## The maximum zone-centre phonon frequency without LO shift as a criterion for choosing among crystals that contain sulfur

This section searches 10 crystals that contain sulfur for a maximum zone-centre phonon frequency without LO shift of 182.00 cm⁻¹, with a tolerance of 10.00 cm⁻¹. The calculations use PBE+D3(BJ) in CP2K and proceed candidate by candidate.

The mean nearest-neighbour distance of each candidate has been calculated before. The table that follows reports these results.

\begin{tabular}{lrr}
\hline
candidate & structure & mean nearest-neighbour distance (Å) \\
\hline
Hg6Te3SeS2 & P31m & 2.660 \\
ZnS & rock salt & 2.520 \\
Hg6SeS5 & P-4m2 & 2.582 \\
Li3SI & R3 & 2.486 \\
SrS & rock salt & 3.009 \\
LuS & rock salt & 2.658 \\
Al2SeS & P-6m2 & 2.384 \\
AgSbS2 & R-3m & 2.741 \\
AgAsS2 & R-3m & 2.618 \\
K2BaS2 & P-3m1 & 3.101 \\
\hline
\end{tabular}

Among crystals that contain sulfur, a larger mean nearest-neighbour distance has in earlier results mostly gone together with a lower maximum zone-centre phonon frequency without LO shift. The search draws on this tendency.

For AgAsS2, the first candidate, the calculation yields 269.26 cm⁻¹. The next candidate, AgSbS2, has a larger mean nearest-neighbour distance of 2.741 Å, since the last result was too high. It gives 250.40 cm⁻¹. The result exceeds the target. We therefore turn to SrS, whose mean nearest-neighbour distance of 3.009 Å is larger. Its value is 186.57 cm⁻¹. With this result the target is met within the tolerance. This crystal is the answer, and the search took three runs.